I searched 8 crystals of two elements for an elastic constant C12 of 85.1 GPa, allowing 5.0 GPa either way, calculating one candidate at a time with PET-OMat-S in UPET.

Earlier calculations give the volume per atom for all candidates. I list them below.

```json
[
  {"candidate": "WO3", "structure": "P6/mmm", "volume per atom (Å³)": 15.7},
  {"candidate": "YB6", "structure": "Pm-3m", "volume per atom (Å³)": 9.8},
  {"candidate": "CrTe", "structure": "rock salt", "volume per atom (Å³)": 23.5},
  {"candidate": "GaSb", "structure": "wurtzite", "volume per atom (Å³)": 30.0},
  {"candidate": "Mg3P2", "structure": "P-3m1", "volume per atom (Å³)": 19.6},
  {"candidate": "Cu2Ru", "structure": "antifluorite", "volume per atom (Å³)": 15.6},
  {"candidate": "CuRh", "structure": "WC type", "volume per atom (Å³)": 13.2},
  {"candidate": "Fe3Ge", "structure": "Fm-3m", "volume per atom (Å³)": 11.6}
]
```

In my earlier results for crystals of two elements, those with a larger volume per atom mostly have a lower elastic constant C12. I used this to guide the choice, but only within crystals of two elements. For the first candidate, Cu2Ru, I obtained 126.0 GPa. To bring the value down, I turned to a crystal with a larger volume per atom. That was Mg3P2, at 19.6 Å³, which gave 52.0 GPa. From a linear estimate through the last two results, the target lies near a volume per atom of 17.8 Å³. The closest remaining candidate is WO3, at 15.7 Å³. It gave 84.4 GPa. Since this result is within the tolerance, I stopped here. This is the crystal the search was for.